The question here is at which biaxial strain in the (010) plane the volume per atom of TaNbAl6 (Cmmm) reaches 15.43 Å³, within 0.03 Å³. We answer it with calculations using PBEsol in VASP 6.6.1. Keep in mind that runs exist for -2.25, -1.5, -0.75 and 0 % only.

A first calculation at 0 % yields 15.62 Å³.

We know that stretching a crystal usually gives it more volume. With the value too high, the next run uses -0.75 % and gives 15.43 Å³. The result lies within the tolerance, and no further runs are needed.